Target: a minimum direct gap of 3.565 eV, within 0.080 eV. Candidates: 11 crystals that contain tantalum. Each is calculated in turn with r2SCAN in VASP. Before these calculations, each structure was relaxed with LDA.

The table lists the known mean atomic mass for each candidate.

| candidate | structure | mean atomic mass (u) |
|---|---|---|
| TaNbIn2O8 | I-4m2 | 52.6 |
| LiTaO3 | R-3c | 47.2 |
| TaNbN2 | Imm2 | 75.5 |
| LuTaO4 | I-4m2 | 70.0 |
| Ta3Al3N8 | P-6 | 52.6 |
| TaAlO4 | I-4m2 | 45.3 |
| Li2TaSbO6 | R3 | 41.3 |
| Ca2TaAlO6 | I4/m | 38.4 |
| TaNbB2O8 | I-4m2 | 35.3 |
| Ta2O5 | I4/mmm | 63.1 |
| TaPb2BiO6 | I4/m | 90.0 |

Among crystals that contain tantalum, a higher mean atomic mass has mostly gone with a smaller minimum direct gap in earlier results. The choice follows this trend.

Starting with TaNbN2 gives 0.819 eV. The last result is too low. A lower mean atomic mass points to TaNbB2O8 (35.3 u), which gives 3.566 eV. This is the crystal that was looked for, so the search ends.